Matching a wanted mean nearest-neighbour distance among crystals of space group P6_3mc

The search covers 11 crystals of space group P6_3mc. The goal is a mean nearest-neighbour distance of 1.730 Å, within 0.040 Å. One by one, candidates get a PBEsol calculation in the unnamed code. The mean atomic mass of every candidate is already known. The table lists it.

| candidate | mean atomic mass (u) |
|---|---|
| MgZn2O3 | 33.8 |
| VBC2 | 21.4 |
| TiVWC | 73.7 |
| WSiC2 | 59.0 |
| AlGa2N3 | 34.7 |
| CaInAsO | 61.5 |
| TaBC2 | 53.9 |
| Zn3CdTe4 | 102.4 |
| ScAlAu | 89.6 |
| LaTeF | 95.2 |
| Al2BN3 | 17.8 |

Earlier results give a useful hint, at least for crystals of space group P6_3mc. The mean atomic masses and mean nearest-neighbour distances mostly move together. So a candidate with a higher mean atomic mass likely has a larger mean nearest-neighbour distance.

The search begins with CaInAsO. The calculation gives 2.287 Å. That is too high. So the next crystal should have a lower mean atomic mass. We pick Al2BN3, with 17.8 u. It gives 1.719 Å. That is close enough to 1.730 Å. The search among the crystals ends here.